# Biaxial strain in the (0001) plane required for a target volume per atom in SnS2 (CdI2 type)

The aim was a volume per atom of 23.2 Å³ for SnS2 (CdI2 type), with a tolerance of 0.1 Å³, reached by varying the biaxial strain in the (0001) plane. All runs were done in GPAW at the r2SCAN+D3(BJ) level. Runs were available for 0, +1, +2 and +3 %, and only for these.

The search began at 0 %, which gave 22.9 Å³.

The result up to this point was too low, and stretching a crystal usually gives it more volume. The search accordingly moved to +2 %, where the value was 23.5 Å³.

A linear estimate from the last two runs put the target at about +1.0 %. The run was made at +1 %, the closest setting available, and gave 23.2 Å³.

With this the target of 23.2 Å³ was met within the tolerance, and the search stopped.